## Matching a desired band gap among crystals that contain germanium

Among 9 crystals that contain germanium, the search looks for one whose band gap comes to 3.48 eV, give or take 0.10 eV, calculating candidates one by one with optB88-vdW in VASP. Before these calculations, the crystal structures had been relaxed with a different method, PBEsol. The table below lists the mean atomic mass of each candidate, which is already known.

| candidate | structure | mean atomic mass (u) |
|---|---|---|
| Hf2GeO6 | P-3m1 | 58.40 |
| Ge3Bi2Te3Se3 | C2/m | 114.14 |
| Cd4SiGeO8 | I-4 | 48.45 |
| MnAlGe | P4/nmm | 51.52 |
| GeO2 | P3_121 | 34.88 |
| Co2SiGe | P2_1 | 54.65 |
| Ti2Si3Ge | C2 | 42.10 |
| Si3GeO8 | Immm | 23.74 |
| Ge2SnN4 | Pm | 45.71 |

Past results for crystals that contain germanium suggest that a higher mean atomic mass mostly comes with a smaller band gap. The search leans on that tendency when picking candidates. The calculation begins with Ge2SnN4 and returns 1.06 eV. That is too low, so the next candidate should have a lower mean atomic mass: Si3GeO8, with 23.74 u. It gives 3.97 eV. On a linear estimate from the last two results, the target lies at a mean atomic mass near 27.44 u. GeO2, with 34.88 u, is the closest of the remaining crystals and gives 3.41 eV. This result is close enough to the target of 3.48 eV, which makes this crystal the one sought.